Which of 14 crystals that contain titanium has a maximum zone-centre phonon frequency without LO shift of 1579 cm⁻¹, within 20 cm⁻¹? You calculate the maximum zone-centre phonon frequency without LO shift for one candidate at a time with PET-MAD-S 1.6 in UPET. For each candidate we already know the mean nearest-neighbour distance from previous calculations, as the table shows.

<table>
<tr><th>candidate</th><th>structure</th><th>mean nearest-neighbour distance (Å)</th></tr>
<tr><td>TiBN2Cl</td><td>I-4m2</td><td>1.750</td></tr>
<tr><td>Ti2WGe6</td><td>C222</td><td>2.634</td></tr>
<tr><td>TiRuMo2N2</td><td>Imm2</td><td>2.089</td></tr>
<tr><td>Ti2Nb2CN3</td><td>Cmmm</td><td>2.145</td></tr>
<tr><td>TiNb3</td><td>P4/mmm</td><td>2.851</td></tr>
<tr><td>TiC</td><td>rock salt</td><td>2.172</td></tr>
<tr><td>TiNbGe4</td><td>F222</td><td>2.628</td></tr>
<tr><td>Ti2VMoN4</td><td>Cm</td><td>2.061</td></tr>
<tr><td>SrTiO3</td><td>P4mm</td><td>2.079</td></tr>
<tr><td>TiTl2CdTe4</td><td>I-42m</td><td>2.878</td></tr>
<tr><td>ZrTiC2</td><td>P4/mmm</td><td>2.271</td></tr>
<tr><td>TiAlIrW</td><td>F-43m</td><td>2.683</td></tr>
<tr><td>BaTiO3</td><td>cubic perovskite</td><td>2.162</td></tr>
<tr><td>TiV</td><td>Pmmn</td><td>2.571</td></tr>
</table>

Among crystals that contain titanium, those with a larger mean nearest-neighbour distance mostly have a lower maximum zone-centre phonon frequency without LO shift in earlier results, and this guides our choice.

The search begins with Ti2WGe6. The calculation yields a maximum zone-centre phonon frequency without LO shift of 282 cm⁻¹.

To raise the value, you take TiBN2Cl, with a smaller mean nearest-neighbour distance (1.750 Å), and obtain 1586 cm⁻¹.

That matches the target of 1579 cm⁻¹, and the search ends after two runs.